Calculations with PET-OMAD-S+D3(BJ) in UPET are used to determine the pressure at which Si3GeO8 (P3) has a mean nearest-neighbour distance of 1.6195 Å, to within 0.0006 Å. Calculations are available only at the following settings: 0, 1.5, 3 and 6 GPa.

The search opens with a run at 0 GPa, which gives 1.6240 Å. The current value is too high, and the physics offers a clear guide here: pressure usually brings the atoms closer together. Following this, the search turns to 3 GPa, where the value is 1.6175 Å. From a linear estimate based on the last two runs, the target should lie near 2.1 GPa. A run at the nearest available setting, 1.5 GPa, gives 1.6207 Å. Between the adjacent settings 1.5 GPa and 3 GPa, the results enclose the target of 1.6195 Å, but each lies outside the tolerance, so no setting qualifies. The closest result, 1.6207 Å, comes from 1.5 GPa. A linear estimate puts the crossing at about 2.1 GPa.